Which of 12 crystals that contain ytterbium has a mean nearest-neighbour distance of 2.9453 Å, within 0.0400 Å? We calculate the mean nearest-neighbour distance one candidate at a time with r2SCAN in the unnamed code.

The candidates and their mean atomic mass, which is known in advance, are as follows.

| candidate | structure | mean atomic mass (u) |
|---|---|---|
| YbWSnO6 | P4mm | 63.5 |
| Yb4SeS3 | Pm-3m | 108.4 |
| Yb4Se3S | Pm-3m | 120.1 |
| YbC6 | P6_3/mmc | 35.0 |
| YbS | rock salt | 102.6 |
| YbTe | rock salt | 150.3 |
| YbTlSeS | R3m | 122.1 |
| RbYb2TlSe2S2 | R3m | 107.3 |
| YbZrWO6 | P4mm | 60.5 |
| Yb2SO | P4/mmm | 98.5 |
| YbO | rock salt | 94.5 |
| Yb2SeS | P4/mmm | 114.3 |

For crystals that contain ytterbium, earlier results suggest a simple guide: a higher mean atomic mass usually comes with a larger mean nearest-neighbour distance.

We start with Yb2SeS, whose mean nearest-neighbour distance comes out as 2.8483 Å. We need to go up, so we try a higher mean atomic mass: Yb4Se3S at 120.1 u, which gives 2.8807 Å. With the result below the target, the next choice is YbTlSeS, which has a higher mean atomic mass of 122.1 u. Its result is 2.8827 Å. The value falls short, so we look for a higher mean atomic mass. YbTe has 150.3 u and gives 3.1374 Å. This search ends without a hit. The guiding rule, together with the four runs made, suggests a mean atomic mass somewhere from 122.1 u to 150.3 u, yet every candidate left to try sits outside that range. The nearest value came from YbTlSeS, at 2.8827 Å.